**Finding the biaxial strain in the (001) plane at which NiCu (I4_1/amd) reaches a given mean nearest-neighbour distance**

We searched for the biaxial strain in the (001) plane that brings the mean nearest-neighbour distance of NiCu (I4_1/amd) to 2.509 Å within 0.001 Å, using PBE in Quantum ESPRESSO 7.5. Runs are available only at 0, +0.75, +1.5 and +2.25 %.

First result: 2.511 Å, at +0.75 %. That is too high, and one run does not show which way to go, so a second run follows at +1.5 %. It gives 2.509 Å. This lies close enough to the target of 2.509 Å, and the search is complete after two runs.